# The pressure that gives Al8Sn3C3 (C2/m) a chosen mean nearest-neighbour distance

Task: find the pressure at which the mean nearest-neighbour distance of Al8Sn3C3 (C2/m) reaches 2.1353 Å, within 0.0020 Å. Calculations with PBEsol in VASP answer this. The available settings are 0, 2.5, 5 and 7.5 GPa, and nothing in between can be run.

Run one: 0 GPa, giving 2.1513 Å.

Because pressure usually brings the atoms closer together, a value that is too high calls for a move toward 2.5 GPa. There the result is 2.1344 Å.

This lies within the tolerance. Done in two runs.

Between the runs, exactly 2.1353 Å would fall near 2.37 GPa.